The task: find, among 9 crystals that contain sulfur, a crystal whose static permittivity comes within 0.80 of 7.68. The unnamed code computes one candidate after the other with PBEsol.

The table below shows the minimum direct gap of every candidate, taken from earlier calculations.

```
candidate           minimum direct gap (eV)
ZnAg2SiS4 (Pmn2_1)                    1.326
HfSnS4 (I-4)                          1.625
MgZnS2 (P-4m2)                        2.549
ScTlS2 (P6_3/mmc)                     1.523
Be4CdSe4S (Imm2)                      2.256
LiInS2 (Pna2_1)                       2.224
AlBiS3 (R3c)                          1.743
ZnS (R3m)                             2.113
CuCSN (P6_3mc)                        2.263
```

The search draws on a trend in earlier results for crystals that contain sulfur. Those with a larger minimum direct gap mostly show a lower static permittivity.

For CuCSN, the first candidate, the calculation returns 5.66.

The result falls short. The next candidate, LiInS2, has a smaller minimum direct gap of 2.224 eV and yields 8.01.

This crystal fits the target, and the search finishes after two runs.